Determination of the pressure required for a target minimum direct gap in Ca2TaBiO6 (I4/m)

For Ca2TaBiO6 (I4/m), the pressure required to bring the minimum direct gap to 3.595 eV, within 0.020 eV, was established by a series of HSE06@PBE calculations with GPAW. The crystal structures had been relaxed beforehand with PBE. The available settings are restricted to 0, 2.5, 5 and 10 GPa.

The search was started at 0 GPa, where 3.744 eV was found. The first run sat at the edge of the available settings and exceeded the target. The search therefore moved inward to 2.5 GPa, where the result was 3.699 eV. A linear estimate from the previous two runs suggests 8.3 GPa. Accordingly, 10 GPa was chosen as the nearest available setting, yielding 3.554 eV. The target lies between the results at 2.5 GPa and 10 GPa, so 5 GPa was chosen next. It gave 3.652 eV. Although the target of 3.595 eV is bracketed by the results for the neighbouring settings 5 GPa and 10 GPa, both deviate from it by more than the tolerance. The best agreement is found for 10 GPa, with 3.554 eV. By linear interpolation, the target would be reached at roughly 7.9 GPa.